Among 15 crystals of four elements, we seek one with a mean nearest-neighbour distance of 2.87 Å, allowing a deviation of 0.03 Å. Each candidate is calculated separately with MACE-MPA-0, using MACE.

For every candidate, the mean atomic mass is known in advance and is listed in the following table.

```
candidate,structure,mean atomic mass (u)
Rb2Sr8Si3S5,Fmm2,62
TiZnCo6C2,P4/mmm,49
Cu4SiSnO8,P2/m,38
YScIn2N4,R-3m,52
Zr2Pt2Si3Ge,Pmm2,91
NiPtSiGe,Pmc2_1,89
TaAlWC,R3m,101
Mn2GaAgTe4,I-42m,100
V2WMo2C5,R-3m,54
Zr2Hf2TiO10,R-3m,50
InCd2Ag4Pd,R-3m,110
TiCo2SnO6,R3,38
Ta2Co3RhRu2,C2/m,105
Zr2HfTiS8,C222,55
SrSc2SnO6,R32,39
```

In earlier results for crystals of four elements, a larger mean nearest-neighbour distance mostly appears together with a higher mean atomic mass, and the search used this relation to decide which candidates to calculate. A first calculation, for NiPtSiGe, returns 2.39 Å. The result is too low. A crystal with a higher mean atomic mass is chosen next, namely InCd2Ag4Pd, with 110 u, and the calculation gives 2.86 Å. With 2.86 Å, InCd2Ag4Pd meets the target of 2.87 Å after two runs.